# Finding the strain along [100] under uniaxial stress that gives ZrTiSiGe (Pmm2) a target uniaxial stress

At which strain along [100] under uniaxial stress does the uniaxial stress of ZrTiSiGe (Pmm2) come to 3.9 GPa, within 0.3 GPa? To answer this, PET-OMat-S calculations are run in UPET at several settings. The set of settings for which runs can be carried out is fixed to -3, -1.5, +1.5 and +3 %.

The first run, at −1.5 %, gives −0.3 GPa.

The current result is too low. Since more stretching needs more tensile stress, the next setting is chosen on the side that corrects this, which is +1.5 %. It gives 2.2 GPa.

A linear estimate from the last two results places the target near +3.5 %. The next run is therefore at +3 %, the closest setting available, and it gives 3.8 GPa.

This value matches 3.9 GPa within the tolerance, which ends the search.